# Setting the lattice parameter a of KBr (CsCl type) by adjusting the share of K replaced by Cs

The aim is to find the share of K replaced by Cs at which the lattice parameter a of KBr (CsCl type) equals 4.088 Å to within 0.020 Å. I use SevenNet-l3i5 calculations carried out with SevenNet 0.13.0. The settings available to me were 0, 25, 50, 75 and 100 %, and I have no results in between.

A first calculation at 25 % results in 4.159 Å. This is too high, and a single run does not show which direction to take, so I run a second calculation at 50 %. It gives 4.251 Å. Drawing a straight line through the two most recent results, I place the target at about 6 %. The calculation at 0 %, the closest setting available, yields 4.043 Å. Neither 0 % nor 25 % reaches 4.088 Å within the tolerance, although these neighbouring settings enclose it. I therefore report 0 %, whose result of 4.043 Å is the closest. From a linear interpolation between the two results, the target would be met at about 10 %.